### Screening elemental crystals for a target linear thermal expansion coefficient at 300 K

The task is to find, among 13 elemental crystals, a crystal whose linear thermal expansion coefficient at 300 K is 12 ×10⁻⁶/K within 1 ×10⁻⁶/K. We use PET-OMAD-S in UPET and calculate one candidate after the other. The following table shows the bulk modulus for all candidates, known from earlier calculations.

```
candidate	structure	bulk modulus (GPa)
Pd	P6_3/mmc	198.39
Al	fcc	81.56
Tc	hcp	275.97
As	R-3m	52.89
Sr	fcc	11.64
Tc	fcc	266.33
Ir	R-3m	370.06
Na	hcp	8.04
Sr	bcc	11.62
Ag	P6_3/mmc	113.00
P	R-3m	70.86
Li	bcc	13.26
Cu	R-3m	151.94
```

Among elemental crystals, earlier results show the linear thermal expansion coefficient at 300 K mostly falling as the bulk modulus rises: a higher bulk modulus usually means a smaller linear thermal expansion coefficient at 300 K. This guides the search. Starting with As, we get a linear thermal expansion coefficient at 300 K of 21 ×10⁻⁶/K. Too high. Next is Cu, whose bulk modulus is higher, at 151.94 GPa. Its result is 16 ×10⁻⁶/K. The last two results, joined by a straight line, point to a bulk modulus of about 231.18 GPa. Among those left, Pd is closest at 198.39 GPa. It gives 12 ×10⁻⁶/K. This lies within the tolerance of the target, so we have found our crystal.